Which of 8 crystals with the zinc-blende structure has an elastic constant C12 of 48.4 GPa, within 0.7 GPa? I calculate the elastic constant C12 with r2SCAN+D4 in VASP, one candidate at a time. The table gives the volume per atom of each candidate, taken from earlier calculations.

```
candidate  volume per atom (Å³)
MgS                        22.4
CdSe                       28.6
BeTe                       22.4
InP                        25.5
InN                        15.5
GaBi                       31.6
GaSb                       28.5
GaAs                       22.5
```

Among crystals with the zinc-blende structure, those with a larger volume per atom have mostly shown a lower elastic constant C12 in earlier results. I relied on this when selecting candidates.

Starting with InN, I obtain an elastic constant C12 of 122.5 GPa.

The result is too high. I move to a larger volume per atom and try CdSe (28.6 Å³), which gives 48.3 GPa.

So this crystal is the one I was looking for, found after two runs.